# Strain along [0001] under uniaxial stress and the band gap of WN2 (P6_3/mmc)

The task is to find the strain along [0001] under uniaxial stress that brings the band gap of WN2 (P6_3/mmc) to 1.399 eV. A deviation of up to 0.020 eV is accepted. We use PW91 in PySCF 2.15.1. These calculations start from structures relaxed beforehand with PBE. Only the settings -2.4, -1.2, 0, +1.2 and +2.4 % are available for runs.

First, a run at 0 %. It gives 1.225 eV. This value is too low. With only one run, the direction is open. A second run at +2.4 % gives 0.979 eV.

A straight line through the last two runs reaches the target at about -1.7 %. The nearest available setting is -1.2 %. It gives 1.329 eV. By a linear estimate from the last two runs, the target lies near -1.9 %. The closest setting is -2.4 %. Its result is 1.411 eV. The result lies within the tolerance. No further runs are needed.